Search for a wanted electron affinity among films with (110) faces

Among 15 films with (110) faces, the task is to find one with an electron affinity of 4.977 eV, within 0.100 eV. The electron affinity is calculated with WC in SIESTA, one candidate at a time.

Earlier calculations give the mean nearest-neighbour distance of each candidate, as listed below.

\begin{tabular}{lrrr}
\hline
candidate & crystal structure & film & mean nearest-neighbour distance (Å) \\
\hline
ScInN2(110) & P4/mmm & 4.6 Å & 2.19 \\
YVO4(110) & I4\_1/amd & 7.5 Å & 1.81 \\
FeN(110) & zinc blende & 6.0 Å & 1.76 \\
SnS2(110) & I-42d & 11.7 Å & 2.39 \\
SrTe(110) & rock salt & 11.9 Å & 3.24 \\
BaCdTe2(110) & – & 10 Å, Cd at the surface & 3.08 \\
ZnF2(110) & rutile & 10.0 Å & 1.99 \\
NbBO4(110) & I4\_1/amd & 4.4 Å & 1.59 \\
BaSrTe2(110) & – & 10 Å, Sr at the surface & 3.27 \\
GaCuSe2(110) & I-42d & 7.9 Å & 2.39 \\
Sr2SnO4(110) & Cmce & 7.8 Å & 2.13 \\
GaAs(110) & zinc blende & 4.0 Å & 2.42 \\
GaBi(110) & zinc blende & 4.6 Å & 2.73 \\
BaTe(110) & – & 10 Å, Ba at the surface & 3.35 \\
CdS(110) & zinc blende & 12.4 Å & 2.49 \\
\hline
\end{tabular}

Among films with (110) faces, a larger mean nearest-neighbour distance has mostly gone together with a smaller electron affinity in earlier results, and the search uses this to choose the next candidate. We start with BaTe(110), which gives 1.682 eV. This is too low, so the next candidate has a smaller mean nearest-neighbour distance: YVO4(110), whose mean nearest-neighbour distance is 1.81 Å. It gives 4.589 eV. A linear estimate from the last two results places the target near a mean nearest-neighbour distance of 1.60 Å. The closest remaining candidate is NbBO4(110) (1.59 Å), which gives 5.324 eV. A straight line through the last two results puts the target at a mean nearest-neighbour distance of about 1.69 Å. Of the candidates left, FeN(110) comes nearest, at 1.76 Å, and it gives 5.016 eV. That value is close enough to 4.977 eV, so this crystal is the one sought, found after four runs.